# Candidates for a target band gap among crystals that contain oxygen

Which of 10 crystals that contain oxygen has a band gap of 2.607 eV within 0.100 eV? Candidates are calculated one at a time with PBE+D3 in CP2K 2026.2. Structures: relaxed in advance with PBEsol, not with the method used for these values.

For guidance, the already known mean atomic mass of the candidates is tabulated below.

| candidate | structure | mean atomic mass (u) |
|---|---|---|
| Si2P2O | Cmc2_1 | 27 |
| GaInO3 | R-3 | 47 |
| Mg2ZnO3 | P-3m1 | 27 |
| KLaCd2O4 | P4/mmm | 58 |
| Mg5Zn2O7 | C2/m | 26 |
| SiTeO4 | Cmmm | 37 |
| Rb2NaAuO | P4/mmm | 81 |
| SiO2 | rutile | 20 |
| Ga2O3 | C2/m | 37 |
| AlInO3 | R3c | 38 |

Earlier results for crystals that contain oxygen show that a higher mean atomic mass mostly goes with a smaller band gap. This guides the choice among crystals that contain oxygen.

The search starts with SiTeO4, which gives 0.335 eV.

The result is below the target, so the next candidate has a lower mean atomic mass: Mg5Zn2O7, at 26 u. It gives 2.663 eV.

This crystal is the one sought. The search is complete.